**Tuning the band gap of ScInN2 (Cm) through the share of In replaced by Al**

Using VASP 6.6.1 with optB86b-vdW, we search for the share of In replaced by Al at which the band gap of ScInN2 (Cm) equals 1.40 eV to within 0.02 eV. All structures had first been relaxed with r2SCAN, and the calculations were then done on those structures. The settings open to us are limited to 0, 33.3, 66.7 and 100 %, so only these can be considered.

The first run, at 100 %, gives 0.78 eV.

Since the first run sat at an extreme setting and gave too low a value, only one direction is left to search. The next run used 33.3 %. It gave 1.40 eV. Since this falls within the tolerance, the search ends after two runs.